## Locating a target elastic constant C12 among crystals that contain oxygen

Suppose we need a crystal with an elastic constant C12 of 74 GPa, within 4 GPa, from a set of 13 crystals that contain oxygen. Calculations with MACE-MPA-0 in MACE 0.3.16 are done for one candidate after another.

Earlier calculations give the volume per atom for every candidate, as listed in the following table.

```
candidate         structure  volume per atom (Å³)
AlCuSn2O6                R3                  11.3
Na5Au3O4             I4/mmm                  16.6
TiAlBi2O6                R3                  12.1
LiHf2BiO6                R3                  13.4
MgAlInO4                R3m                  11.5
La2CdSiO6               R-3                  12.6
Pb3SO2                P-3m1                  20.8
Ba2ZrPbO6             Fm-3m                  15.9
Sr2AgIO6              Fm-3m                  14.8
SrCrO4             I4_1/amd                  16.2
RbAsO3     cubic perovskite                  12.1
ZrAl2PbO6            P4/mmm                  10.6
YScMn2O6              P-3m1                  12.4
```

The choice is guided by a trend seen in earlier results for crystals that contain oxygen: a larger volume per atom mostly comes with a lower elastic constant C12.

We begin with AlCuSn2O6, which gives 152 GPa. The result is too high. Following the rule of thumb, we pick SrCrO4, which has a larger volume per atom of 16.2 Å³, and obtain 17 GPa. Following a straight line through the previous two results leads to a volume per atom of about 14.1 Å³, so the next candidate is LiHf2BiO6, at 13.4 Å³. It gives 76 GPa. It matches the target of 74 GPa, and the search stops with this crystal.